**Search among crystals that contain nickel for a target maximum atomic spin moment**

The search covers 8 crystals that contain nickel. Maximum atomic spin moment is calculated successively with LDA in Elk 10.4.9 until a value within 0.1 μB of 3.1 μB is found. Crystal structures were relaxed with PBEsol before these calculations. Table: density of states near the Fermi level per candidate, from earlier calculations.

| candidate | DOS within 0.2 eV of the Fermi level (states/eV per atom) |
|---|---|
| MnNiAuGe (F-43m) | 0.593 |
| Fe3Ni (Cu3Au type) | 2.052 |
| MnNi (CsCl type) | 0.858 |
| CoNi3 (P6_3/mmc) | 1.549 |
| VNiSi (half-Heusler) | 1.392 |
| MnNiSb (half-Heusler) | 0.266 |
| FeNi (CsCl type) | 2.112 |
| MnCoNiGe (F-43m) | 0.965 |

Earlier results for crystals that contain nickel show that those with a higher density of states near the Fermi level mostly have a smaller maximum atomic spin moment. This guides the choice of candidates. Candidate 1: FeNi, result 0.0 μB. This is too low, so a crystal with a lower density of states near the Fermi level is next: MnNi, with 0.858 states/eV per atom. It gives 3.3 μB. Linear estimate from the last two results: density of states near the Fermi level ≈ 0.934 states/eV per atom. Nearest remaining candidate: MnCoNiGe (0.965 states/eV per atom), result 3.1 μB. Search complete: this crystal meets 3.1 μB.